The aim is to identify, among 12 crystals that contain arsenic, one whose maximum zone-centre phonon frequency without LO shift equals 355 cm⁻¹ within 20 cm⁻¹. Each candidate is calculated separately in VASP 6.6.1 using PBEsol. Each candidate is listed below with its previously known mean atomic mass.

| candidate | structure | mean atomic mass (u) |
|---|---|---|
| ScAlAs2 | P-4m2 | 55.45 |
| Ga3In2As5 | Cm | 81.34 |
| FeAs4 | C2/c | 71.11 |
| Al3Ga3AsN5 | P3m1 | 36.26 |
| Ga2SbAs3 | P3m1 | 81.00 |
| Ca3Ag3AsP2 | P-62m | 64.52 |
| CuAsN2 | I-42d | 41.62 |
| AlBBiAs | P3m1 | 80.42 |
| AlIn4As2P3 | Cm | 72.90 |
| AsTe | rock salt | 101.26 |
| AlIn2As2N | I-4m2 | 70.08 |
| Na2MgZnAs2 | P-4m2 | 47.58 |

The search is guided by earlier results for crystals that contain arsenic: in these, a higher mean atomic mass is mostly accompanied by a lower maximum zone-centre phonon frequency without LO shift.

AsTe is taken as the starting candidate, and its maximum zone-centre phonon frequency without LO shift is found to be 152 cm⁻¹.

With the value too low, Ga3In2As5 is chosen next for its lower mean atomic mass of 81.34 u. The calculation returns 255 cm⁻¹.

Linear estimation from the two latest results points to a mean atomic mass near 62.00 u. The remaining candidate closest to this is Ca3Ag3AsP2 (64.52 u), for which the result is 270 cm⁻¹.

Too low. The search turns to Na2MgZnAs2, whose mean atomic mass of 47.58 u is lower, and finds 306 cm⁻¹.

This lies below the target. With its lower mean atomic mass of 41.62 u, CuAsN2 is calculated next and gives 704 cm⁻¹.

After five runs, the search is closed without a result. The rule used to select candidates, taken together with the values already computed, places the required mean atomic mass between 41.62 u and 47.58 u. No untried candidate lies in this range. Of the crystals examined, Na2MgZnAs2 came nearest, with 306 cm⁻¹.